## Finding a crystal with a set density of states near the Fermi level among crystals of space group P4/mmm

Among 11 crystals of space group P4/mmm, which reaches a density of states near the Fermi level of 0.204 states/eV per atom to within 0.020 states/eV per atom? Quantum ESPRESSO calculations with rev-vdW-DF2, one candidate at a time, will tell.

Already available for every candidate is its mean atomic mass:

```
candidate	mean atomic mass (u)
Cd2TeSe	108
TaNbMo2	116
Cd4Se3S	90
LiInO2	38
CdSiF6	32
WGeO4	53
ZnCu2WO4	55
Hg3SnS4	106
CsGaO2	59
ZnCdO2	52
TaNbRu2	119
```

Earlier results for crystals of space group P4/mmm show that those with a higher mean atomic mass mostly have a higher density of states near the Fermi level. This guides the choice of candidates.

TaNbMo2 comes first and gives 0.618 states/eV per atom. Above the target. Next is CsGaO2, whose mean atomic mass is lower at 59 u, with a result of 0.213 states/eV per atom. It meets the target 0.204 states/eV per atom, and the search ends with this crystal.